A search was made for the biaxial strain in the (0001) plane that brought the volume per atom of Ga2SbP (R3m) to 24.0 Å³, within 0.1 Å³, using calculations with r2SCAN in VASP 6.6.1. Runs were possible only at the following settings: -3, -2, -1 and 0 %.

The search began at 0 %, where the result was 24.4 Å³. The current value was too high, and because stretching a crystal usually gives it more volume, the search turned to the side this implied. At -2 % the result was 23.7 Å³. A straight line through the last two results reached the target at about -1.1 %. The nearest available setting was -1 %, which gave 24.0 Å³. This met the target of 24.0 Å³ within the tolerance, and no further runs were made.